## Which pressure gives CoIrRu2Si8 (R3m) the lattice parameter a we want

Goal: find the pressure at which the lattice parameter a of CoIrRu2Si8 (R3m) is 3.809 Å, give or take 0.004 Å. The calculations are done with PET-MAD-S 1.6 in UPET 0.3.1. The available settings are 0, 3, 6 and 12 GPa, and no others can be run.

The first result, at 3 GPa, is 3.784 Å.
We know that pressure usually shortens the lattice parameters. With the current value too low, that points toward 0 GPa, which comes out at 3.807 Å.
That lands within the tolerance, so we are done after two runs.